Which pressure gives the wanted minimum direct gap for Ba2TeO (P3m1)

Target: a minimum direct gap of 1.465 eV for Ba2TeO (P3m1), within 0.020 eV. The setting to vary is the pressure. All runs use r2SCAN in VASP. Relaxation of the structures was done first, with PBE. Settings are fixed in advance. They are 0, 1.5, 3 and 4.5 GPa, and runs are possible at these only.

The first run is at 0 GPa. It gives 1.605 eV. No setting lies past the one used first. That first value was too high. The search can therefore move in one direction only. It moves to 3 GPa, which gives 1.339 eV. A linear estimate from the last two runs points to about 1.6 GPa. The closest setting that can be used is 1.5 GPa. The result there is 1.462 eV. This is within the tolerance. The search ends.